The aim is to find the strain along [010] under uniaxial stress at which Nb3WO8 (P2/m) has a density of 6.98 g/cm³, to within 0.01 g/cm³. Each run uses PBE in CP2K 2026.2. No setting other than -3, -2, -1 and 0 % is available for a run.

The search begins at 0 %, which gives 6.88 g/cm³. The current result is too low, and stretching a crystal usually lowers its density. This points to -1 % as the next setting. The run there gives 6.91 g/cm³.

By a linear estimate from the two most recent runs, the target lies at about -3.3 %. At -3 %, the nearest available setting, the result is 6.98 g/cm³. With the target at 6.98 g/cm³, the result falls within the tolerance. The search therefore stops.